Screening crystals of two elements for a target elastic constant C11

Among 11 crystals of two elements, I looked for one with an elastic constant C11 of 396 GPa within 20 GPa, calculating the elastic constant C11 with PET-OMat-S+D3(BJ) in UPET 0.3.1 for one candidate at a time. The mean nearest-neighbour distance of every candidate is known from earlier calculations and is given in the following table.

```
candidate          mean nearest-neighbour distance (Å)
InAs (wurtzite)                                 2.6469
ZrC (zinc blende)                               2.1882
InSe (P-6m2)                                    2.6636
AsF5 (I4/m)                                     1.7605
Ga2S3 (P-3m1)                                   2.4055
Bi2Te3 (R-3m)                                   3.1026
AlF3 (R-3c)                                     1.8181
Sn3N4 (P6_3/m)                                  2.0381
Si3N4 (I-43d)                                   1.7450
Si3N4 (P6_3/m)                                  1.7344
SnI4 (P-43m)                                    2.7037
```

The choice of candidates was guided by earlier results for crystals of two elements, in which a larger mean nearest-neighbour distance was mostly accompanied by a lower elastic constant C11.

I began with SnI4 and found an elastic constant C11 of 10 GPa. This is too low, so I turned to a crystal with a smaller mean nearest-neighbour distance: Si3N4 (P6_3/m), whose mean nearest-neighbour distance is 1.7344 Å. It gave 408 GPa. This crystal is therefore the one I was looking for.